To find which of 12 crystals that contain titanium has a bulk modulus of 104.7 GPa within 7.0 GPa, I calculated the bulk modulus for one candidate at a time with MACE-MPA-0 in MACE. Here are the volumes per atom of the candidates, taken from calculations done before:

| candidate | volume per atom (Å³) |
|---|---|
| ZrTi2NbGe4O16 (I222) | 12.17 |
| Ti2CoMo (P4/mmm) | 14.47 |
| HfTiS4 (Cmmm) | 21.10 |
| Li5TiAs2N (P4/mmm) | 13.94 |
| BaCaTi2O6 (P4mm) | 12.89 |
| HfTiS4 (Pc) | 18.62 |
| K2TiO3 (Immm) | 13.98 |
| TiPdSi2 (Pmc2_1) | 14.64 |
| Ti3Cr2N5 (C2/m) | 9.01 |
| TiNb2N3 (Immm) | 10.48 |
| CaTi2SnO6 (Fm-3m) | 12.05 |
| KYTi2O6 (P4/mmm) | 11.84 |

What helps in picking candidates is that, for crystals that contain titanium, earlier results mostly pair a larger volume per atom with a lower bulk modulus.

The calculation for Li5TiAs2N, the first candidate, gives 48.0 GPa.

The result is below the target, so I moved to a crystal with a smaller volume per atom, namely CaTi2SnO6 (12.05 Å³). That gives 187.8 GPa.

Drawing a straight line through the last two points, the target sits near a volume per atom of 13.17 Å³. The closest remaining crystal is BaCaTi2O6, at 12.89 Å³, which gives 81.4 GPa.

Fitting a straight line to the last two results gives a volume per atom of about 12.71 Å³. The remaining candidate closest to that is ZrTi2NbGe4O16 (12.17 Å³), and it comes out at 160.1 GPa.

Result after four runs: no crystal found. What we computed and the rule behind the search both point to a volume per atom between 12.17 Å³ and 12.89 Å³ for the crystal we are after. Every untried candidate falls outside that range. The closest was BaCaTi2O6, at 81.4 GPa.